Search among crystals of space group R32 for a given density

Out of 12 crystals of space group R32, I want one whose density comes to 6.3 g/cm³ within 0.5 g/cm³. The calculations use LDA in GPAW 26.7.0, and I do them for one candidate at a time. The table below gives the known mean atomic mass of each candidate.

| candidate | mean atomic mass (u) |
|---|---|
| Au5Pd | 181.88 |
| Ni3S2 | 48.04 |
| TaW2N3 | 98.44 |
| Au5Sb | 184.44 |
| AlGaO3 | 28.94 |
| YGaO3 | 41.33 |
| BaCO3 | 39.47 |
| Ni3Se2 | 66.80 |
| Au5Sn | 183.93 |
| LaLuAl2O6 | 46.38 |
| B3PN2 | 15.24 |
| Zr3Nb3Hg2 | 119.20 |

For crystals of space group R32, earlier results link a higher mean atomic mass to a higher density in most cases. That guided which candidate I took.

For BaCO3, the first candidate, I get 4.1 g/cm³.

The value lies below the target, which points to a higher mean atomic mass. The next candidate is Ni3Se2, with 66.80 u, and it yields 7.9 g/cm³.

Linear estimate from the last two results: a mean atomic mass of about 55.29 u. Nearest remaining candidate: Ni3S2, with 48.04 u. Result: 6.4 g/cm³.

That matches the target of 6.3 g/cm³, and the search ends after three runs.